Our goal is an ionisation energy of 5.063 eV, within 0.050 eV, among 10 films with (010) faces. We compute the ionisation energy of one candidate after another with LDA in SIESTA.

The next table collects the mean nearest-neighbour distance for each candidate, as found in earlier calculations.

```
candidate      crystal structure                    film  mean nearest-neighbour distance (Å)
PbTe(010)                      –  8 Å, Te at the surface                               3.0768
SrW2O6(010)                 C2/m                   8.8 Å                               1.9143
K2SCl2O5(010)                  –  11 Å, S at the surface                               1.7885
MgZnO2(010)                   Cm                   6.5 Å                               1.8984
ZrO2(010)                      –  8 Å, Zr at the surface                               2.0095
Zr2TiO6(010)                   –  8 Å, Ti at the surface                               1.9431
Zn2SeS(010)               Pmc2_1                  13.7 Å                               2.3355
Ga3AsP2(010)                Imm2                   5.8 Å                               2.3599
Cd2SnO4(010)                Pbam                  10.0 Å                               2.1038
Pb2TeSe(010)                   –  8 Å, Se at the surface                               3.0134
```

The choice follows a trend seen in earlier results for films with (010) faces. Those with a larger mean nearest-neighbour distance mostly have a lower ionisation energy. The first candidate is Zn2SeS(010). It gives 5.970 eV. We need a lower value, so we choose Pb2TeSe(010), with a larger mean nearest-neighbour distance of 3.0134 Å. Its result is 5.057 eV. That value matches the target, 5.063 eV, and the search ends after two runs.